Looking for the pressure that gives NaLiAs2F12 (R-3m) the wanted mean nearest-neighbour distance

Task: tune the pressure until NaLiAs2F12 (R-3m) has a mean nearest-neighbour distance of 1.8218 Å, within 0.0020 Å. All runs are PBE in VASP. The available settings are limited to 0, 1.5, 3, 4.5 and 6 GPa, and the answer must be sought among these.

The first run, at 1.5 GPa, gives 1.8113 Å. 0 GPa is the next setting to try, since the current value is too low and pressure usually brings the atoms closer together. It comes out at 1.8230 Å. Close enough to 1.8218 Å, so we're done. By interpolation between runs, 1.8218 Å exactly would sit at about 0.15 GPa.